This search asks which of 13 crystals with the rutile structure has a maximum zone-centre phonon frequency without LO shift of 319 cm⁻¹ to within 10 cm⁻¹. Candidates are calculated one by one with LDA, using SIESTA.

The table below lists the mean nearest-neighbour distance of each candidate, taken from earlier calculations.

\begin{tabular}{lr}
\hline
candidate & mean nearest-neighbour distance (Å) \\
\hline
SnO2 & 2.062 \\
PbO2 & 2.171 \\
VSe2 & 2.412 \\
NiF2 & 1.944 \\
RuO2 & 1.923 \\
RhO2 & 1.925 \\
VO2 & 1.892 \\
SiO2 & 1.760 \\
GeO2 & 1.890 \\
CoF2 & 1.955 \\
IrO2 & 1.938 \\
WO2 & 1.955 \\
ZnF2 & 1.984 \\
\hline
\end{tabular}

Earlier work on crystals with the rutile structure shows that their maximum zone-centre phonon frequencies without LO shift mostly fall as their mean nearest-neighbour distances grow, so the mean nearest-neighbour distance of a candidate is a fair guide to its maximum zone-centre phonon frequency without LO shift. The search begins with SiO2. Its calculated maximum zone-centre phonon frequency without LO shift is 953 cm⁻¹. The result is above the target. Next is VSe2, with a larger mean nearest-neighbour distance of 2.412 Å, which gives 321 cm⁻¹. This is the crystal we were after, which ends the search after two runs.